# Status of the search among single layers for a wanted ionisation energy

The task is to find, among 12 single layers, a crystal whose ionisation energy is 7.9 eV to within 0.1 eV. Each candidate is calculated separately using VASP 6.6.1 with HSE03. For the structures I used geometries previously relaxed with PBEsol. The table below gives the band gap of each candidate, as known from earlier calculations.

| candidate | band gap (eV) |
|---|---|
| SiGe5P6 | 2.3 |
| GeSnSe3S | 0.7 |
| TiCdBr3Cl3 | 2.6 |
| SnSe2 | 1.3 |
| SiGe10P12C | 1.8 |
| ZrS3 | 1.8 |
| PbSe | 1.5 |
| SnCl2 | 3.0 |
| Ga3As2N | 1.0 |
| SbAsTeSe2 | 0.8 |
| MgZnBr4 | 4.7 |
| ZrSe2 | 0.9 |

Earlier results for single layers indicate that the ionisation energy tends to be higher when the band gap is larger, so I chose candidates with this in mind. The first calculation, for SiGe5P6, gives 6.0 eV. The value is below the target. I therefore chose MgZnBr4, with its larger band gap of 4.7 eV, and got 7.8 eV. This meets the target: MgZnBr4 gives 7.8 eV, after two runs in total.